# A worked example: setting the minimum direct gap of LaYO3 (C2/m) through the thickness of a film with (001) faces

Our question concerns LaYO3 (C2/m): for which thickness of a film with (001) faces is its minimum direct gap equal to 3.954 eV, within a tolerance of 0.007 eV? We answer it by calculation, using the unnamed code with r2SCAN. The calculations can be carried out only at the following settings: 5.7, 11.4, 17.2 and 22.9 Å.

To begin with, we try 11.4 Å, and the result is 4.041 eV. We are above the target, and from one result we cannot yet tell the direction. We therefore calculate at 22.9 Å as well, with the result 4.084 eV.

Since the last step took us further from the target, we try 5.7 Å, on the opposite side. The result is 3.953 eV. With this result the target is met within the tolerance. In total the search required three runs.